## Finding the pressure at which NbMo (Cmmm) reaches a target density

In this protocol the pressure is varied until the density of NbMo (Cmmm), calculated with MACE-MPA-0 in MACE, matches 9.34 g/cm³ within 0.03 g/cm³. Runs are available at 0, 4, 8 and 16 GPa and at no other setting.

At 4 GPa, the starting point of the search, the result is 9.48 g/cm³.

As the current result is too high and pressure raises the density, the search continues on the side this indicates, with 0 GPa. That run gives 9.34 g/cm³.

The result therefore agrees with the target of 9.34 g/cm³ within the tolerance, and no further runs are needed.